Calculations with the unnamed plane-wave code at the RPBE+D4 level are employed to determine the strain along [0001] under uniaxial stress at which the maximum zone-centre phonon frequency without LO shift of Mg2ZnO3 (P-3m1) equals 618 cm⁻¹ within 1 cm⁻¹. It should be kept in mind that the available settings are limited to -3.6, -2.4, -1.2 and 0 %.

The opening run is made at 0 % and returns 611 cm⁻¹.

A value that is too low at the very end of the range leaves only the settings on one side to be tried, and the search accordingly moved to -2.4 %, where the result was 618 cm⁻¹.

The result is therefore close enough to the target, and the search concluded after two runs.